Finding a crystal with the wanted band gap among crystals that contain aluminium

This page records a search among 11 crystals that contain aluminium for a band gap of 8.4 eV (tolerance 0.2 eV). Calculations were done one by one with evGW0@r2SCAN in VASP. Before these calculations, the structures had been relaxed with PBEsol.

Known mean atomic mass of the candidates:

\begin{tabular}{lrr}
\hline
candidate & structure & mean atomic mass (u) \\
\hline
Al2AsP & Pmn2\_1 & 40.0 \\
YAl2InN4 & P3m1 & 39.2 \\
Al2O3 & Cmcm & 20.4 \\
ZnAlGaO4 & Imma & 32.3 \\
ScAl2InN4 & P3m1 & 33.7 \\
Li3Al2GaO6 & C2/m & 20.0 \\
Al2O3 & I4/mmm & 20.4 \\
Al2GaInN4 & P3m1 & 36.8 \\
AlGaTl2Se4 & I-42m & 102.7 \\
Al2O3 & R-3c & 20.4 \\
Al2InBN4 & P3m1 & 29.5 \\
\hline
\end{tabular}

For crystals that contain aluminium, earlier results point to a pattern: a higher mean atomic mass usually comes with a smaller band gap. That is what I went by here. I began with Al2AsP and got 2.5 eV. That is too low, so next is a crystal with a lower mean atomic mass: Li3Al2GaO6, with 20.0 u. It gives 8.4 eV. This crystal fits the target within the tolerance, and I stopped the search after two runs.